**Finding the biaxial strain in its plane at which GaInSe2 (single layer) has the desired mean nearest-neighbour distance**

The task is to find the biaxial strain in its plane that gives GaInSe2 (single layer) a mean nearest-neighbour distance of 2.5857 Å within 0.0010 Å. Each run is a PBEsol calculation in SIESTA. Runs are restricted to the following settings: 0, +0.75, +1.5 and +2.25 %.

Starting at +0.75 %, the result is 2.5796 Å. So far the value is too low. The next setting follows from the fact that stretching a crystal usually moves its atoms apart, which points to +2.25 %. Its result is 2.5925 Å. A linear estimate from the last two points puts the target near +1.46 %. The closest setting that can be run is +1.5 %, and it gives 2.5860 Å. That is within the tolerance, so the search stops here.